At which shear strain between [100] and [001] does the mean nearest-neighbour distance of Si3Sn (P-4m2) come to 2.4151 Å, within 0.0009 Å? This was determined from PBEsol calculations in GPAW. Within this study, runs can be made at 0, +1.8, +3.6 and +5.4 % and at no other setting.

Our initial setting of +3.6 % gives 2.4207 Å. To establish a direction after this too-high value, we calculated at +1.8 %, obtaining 2.4270 Å.

From a straight line through the two most recent points, the target lies at roughly +5.2 %. At +5.4 %, the closest setting available, we obtain 2.4148 Å. The result agrees with the target of 2.4151 Å within the tolerance, so the search stopped here.

For completeness, the table below gives every run described above in chronological order.

\begin{tabular}{lr}
\hline
strain (\%) & mean nearest-neighbour distance (Å) \\
\hline
3.6 & 2.4207 \\
1.8 & 2.4270 \\
5.4 & 2.4148 \\
\hline
\end{tabular}